**ZrTiN2 (P4/mmm): adjusting the biaxial strain in the (001) plane to reach a given strain normal to the plane**

Our question concerns ZrTiN2 (P4/mmm): what biaxial strain in the (001) plane brings its strain normal to the plane to 1.28 %, give or take 0.10 %? To find out, we run PBE calculations in VASP. The set of possible settings is fixed: runs can be made at -2.4, -1.2, +1.2 and +2.4 %, but not at any other value.

At +2.4 %, where we start, the calculation gives -1.07 %. Since the value is too low and a crystal that is stretched in a plane usually gets thinner across it, there is no need to test settings on the other side. The next run, at -1.2 %, produces 0.62 %.

A linear estimate from the last two runs puts the target at roughly -2.6 %. The nearest setting available is -2.4 %, which gives 1.24 %. This meets the target of 1.28 % within the tolerance, and the search is complete.